## A maximum zone-centre phonon frequency without LO shift to order: choosing from crystals that contain zinc

Among 13 crystals that contain zinc, I looked for a maximum zone-centre phonon frequency without LO shift of 643.0 cm⁻¹ to within 20.0 cm⁻¹, calculating one candidate at a time with SevenNet-l3i5 in SevenNet 0.13.0.

For every candidate, the mean atomic mass is already known:

| candidate | mean atomic mass (u) |
|---|---|
| Zn4Cu2AuRh (Pmmm) | 86.06 |
| ZnGaCu2 (P4/mmm) | 65.55 |
| Na2VZnO4 (P-6m2) | 28.29 |
| Zn2PCl (P-6m2) | 49.30 |
| ZnAlInO4 (R3m) | 38.74 |
| Mg3ZnSi2O8 (Pmc2_1) | 23.03 |
| ZnAlFe2Co4 (P4/nmm) | 54.97 |
| Ca2ZnCdO4 (P4/mmm) | 40.24 |
| ZnO (P6_3mc) | 40.69 |
| Zn5CoO6 (P3m1) | 40.15 |
| Mn2ZnCdTe4 (R3m) | 99.76 |
| Zn2Hg2Se3S (Pm) | 100.11 |
| HfZnO3 (R-3) | 58.37 |

Among crystals that contain zinc, earlier results suggest that a higher mean atomic mass mostly goes with a lower maximum zone-centre phonon frequency without LO shift. That gave me a way to choose.

The search opens with ZnO, whose maximum zone-centre phonon frequency without LO shift turns out to be 527.9 cm⁻¹.

That is too low, so next comes a crystal with a lower mean atomic mass: Na2VZnO4, with 28.29 u. It gives 737.6 cm⁻¹.

The linear estimate from the last two results is a mean atomic mass of about 33.88 u. ZnAlInO4, with 38.74 u, is nearest among those left and gives 644.8 cm⁻¹.

With this, the search is over: this crystal is the one I was after.